This section records a search for the strain along [110] under uniaxial stress at which the volume per atom of Cs3Sb (Fm-3m) equals 49.04 Å³ to within 0.02 Å³. All runs used r2SCAN in VASP 6.6.1. My runs can be set up at -3, -2, -1 and 0 % and nowhere else.

I started at 0 %, which gives 49.19 Å³.

So far the value is too high. Since stretching a crystal usually gives it more volume, I moved to -1 %, which gives 49.04 Å³. That result lies close enough to the target of 49.04 Å³, and the search stops after two runs.